Tuning the minimum direct gap of InAlN2 (P3m1) through the biaxial strain in the (0001) plane

This section searches for the biaxial strain in the (0001) plane at which InAlN2 (P3m1) has a minimum direct gap of 1.76 eV, within 0.01 eV. The runs use GLLB-SC in GPAW. For the crystal structures, a prior relaxation with PBEsol was used. No values are stored for settings other than 0, +1.5, +3 and +4.5 %.

The first run, at 0 %, gives 1.57 eV. Starting from an end of the range produced a value that was too low, so all remaining candidates lie on one side. Next in line is +1.5 %, with a result of 1.67 eV. By a linear estimate from the last two runs, the target lies at about +2.9 %. Running at +3 %, the nearest available setting, gives 1.74 eV. That step moved in the right direction without reaching the target. A run at +4.5 %, further on, gives 1.76 eV. With the target of 1.76 eV met within the tolerance, the search ends.